**Selecting from crystals of space group I-4 by band gap**

Which of 8 crystals of space group I-4 has a band gap of 2.21 eV, within 0.08 eV? The band gap is calculated for one candidate at a time with LDA in SIESTA. The table below lists the formation energy of the candidates, as obtained in earlier calculations.

```
candidate	formation energy (eV/atom)
LiAl2AgSe4	-0.85
AlGaCu2Se4	-0.49
MgCdGe2As4	-0.14
ZnGaInSe4	-0.59
CdCuAgGeTe4	-0.01
Zn2GeSnAs4	-0.08
ZnAlGaSe4	-0.70
Li2CuPS4	-0.86
```

Earlier results for crystals of space group I-4 show a tendency for the band gap to be smaller when the formation energy is higher. This is used to guide the selection. A first calculation for CdCuAgGeTe4 yields 0.00 eV. The value falls short of the target, so we turn to a lower formation energy and calculate LiAl2AgSe4 (-0.85 eV/atom), which yields 2.17 eV. No further crystals need to be examined, since this one meets the target within the tolerance.